### A search among films with (10-10) faces for a prescribed electron affinity

This study searches 10 films with (10-10) faces for an electron affinity of 2.539 eV within 0.070 eV. Each candidate is evaluated in turn with HSEsol as implemented in VASP. The geometries used here were obtained from earlier relaxations with PBEsol.

The table below gives the band gap of each candidate, taken from previous calculations.

\begin{tabular}{lrrr}
\hline
candidate & crystal structure & film & band gap (eV) \\
\hline
SnC(10-10) & P6\_3mc & 12.3 Å, H-capped & 2.5 \\
In3Sb2P(10-10) & – & 12 Å, P at the surface & 0.9 \\
C(10-10) & P6\_3/mmc & 8.7 Å, H-capped & 2.9 \\
Pb3Te2Se(10-10) & P-3m1 & 15.5 Å & 0.9 \\
Si(10-10) & P6\_3/mmc & 16.6 Å, H-capped & 1.2 \\
InN(10-10) & wurtzite & 6.1 Å & 1.4 \\
InSb(10-10) & – & 12 Å, Sb at the surface & 1.2 \\
GaSb(10-10) & wurtzite & 14.9 Å & 0.9 \\
ScAl2Ga3N6(10-10) & P31m & 14.5 Å & 3.6 \\
In3BiSb2(10-10) & – & 12 Å, Bi at the surface & 0.9 \\
\hline
\end{tabular}

The choice of candidates is guided by the observation, from earlier results for films with (10-10) faces, that a larger band gap tends to coincide with a smaller electron affinity. The first candidate, InN(10-10), gives an electron affinity of 4.466 eV. The result is above the target, so C(10-10), with a larger band gap of 2.9 eV, is calculated next and gives 0.826 eV. The last two results, joined by a straight line, point to a band gap of about 2.2 eV. Among the candidates left, SnC(10-10) is nearest, with 2.5 eV, and gives 2.517 eV. The target is reproduced within the tolerance, and this crystal is accordingly selected.